# Setting the mean nearest-neighbour distance of LiF (rock salt) by biaxial strain in the (111) plane

For LiF (rock salt), we look for the biaxial strain in the (111) plane that brings the mean nearest-neighbour distance to 2.0064 Å, to within 0.0008 Å, using PBEsol calculations in VASP. Runs can be done only at -0.5, 0, +0.5 and +1 %, and at no other settings.

Run one is at 0 % and comes out at 2.0015 Å. So far the result is too low, and stretching a crystal usually moves its atoms apart. That points to +0.5 %, and the run there gives 2.0067 Å. This is close enough to 2.0064 Å, and the search ends.